The pressure at which CaMg3Se4 (Cm) reaches a given volume per atom

The question here is what pressure brings the volume per atom of CaMg3Se4 (Cm) to 25.8 Å³, within 0.2 Å³. Runs with r2SCAN in the unnamed code are used to find it. The data set contains runs for 0, 1, 2 and 3 GPa, and for no other settings.

The search starts at 2 GPa, where the result is 25.3 Å³. So far the value is too low. It is known that pressure lowers the volume per atom. This points to 1 GPa as the next setting, and the run there gives 25.8 Å³. That meets the target: at 1 GPa, the result is 25.8 Å³. The search took two runs.